To find the pressure at which WSi2 (I4/mmm) has a lattice parameter c of 7.8246 Å (within 0.0030 Å), I ran a series of PET-OMat-S calculations with UPET 0.3.1. The choice is restricted to 0, 2, 4 and 6 GPa, since those are the only settings at which runs can be made.

The first run, at 0 GPa, gives 7.8694 Å. Because pressure usually shortens the lattice parameters, a result that is too high points toward 2 GPa. Running that setting gives 7.8475 Å. Following a linear estimate based on the last two runs, the target lies near 4.1 GPa. The nearest available choice, 4 GPa, gives 7.8264 Å. This is close enough to the target of 7.8246 Å, and the search ends after three runs.